The aim is to identify which of 10 crystals that contain selenium has a minimum direct gap of 2.106 eV, within 0.070 eV. The minimum direct gap is calculated for one candidate at a time with TASK in VASP 6.6.1. These calculations start from structures relaxed with a different method, r2SCAN. The table below lists the candidates together with their mean atomic mass, which is available beforehand.

| candidate | mean atomic mass (u) |
|---|---|
| CdHgTeSe (Pmm2) | 129.9 |
| MgSe (NiAs type) | 51.6 |
| CuSeCN (P6_3mc) | 42.1 |
| Zn3Cd3Se2S4 (P3m1) | 68.3 |
| CuBSe2 (I-42d) | 58.1 |
| MgPb2Se2S (P3m1) | 104.8 |
| ZnSe (P6_3mc) | 72.2 |
| ZnCdHgSe3 (Imm2) | 102.5 |
| Zn3Hg3Se2S4 (P3m1) | 90.3 |
| LaSeO (Cmce) | 78.0 |

The choice of candidates is guided by earlier results for crystals that contain selenium, in which a higher mean atomic mass mostly goes with a smaller minimum direct gap.

1. The search begins with Zn3Hg3Se2S4, giving 1.272 eV.
2. To bring the value up, the next pick had a lower mean atomic mass. It was ZnSe, whose mean atomic mass was 72.2 u, and the result was 2.888 eV.
3. A linear estimate from the last two points places the target near a mean atomic mass of 81.0 u. The closest remaining candidate is LaSeO, at 78.0 u, which yielded 2.123 eV.

The target of 2.106 eV is thereby met within the tolerance, and this crystal is identified as the one sought.